Adjusting biaxial strain in the (0001) plane to reach a chosen volume per atom in Al2AsP (R3m)

Task: set the biaxial strain in the (0001) plane so that the volume per atom of Al2AsP (R3m) is 22.202 Å³, within 0.060 Å³. Method: GFN1-xTB. Program: tblite. The available settings are 0, +1, +2 and +3 %. No other setting can be run.

Run 1 is at +2 %. It gives 22.057 Å³.

Result so far: too low. From physics, stretching a crystal usually gives it more volume. The search therefore continues with +3 %, which gives 22.372 Å³. Settings +2 % and +3 % are neighbours. Their results bracket 22.202 Å³, but neither lies within the tolerance. No setting in between is available. Best result: +2 %, with 22.057 Å³. Estimate from a straight line: about +2.5 %.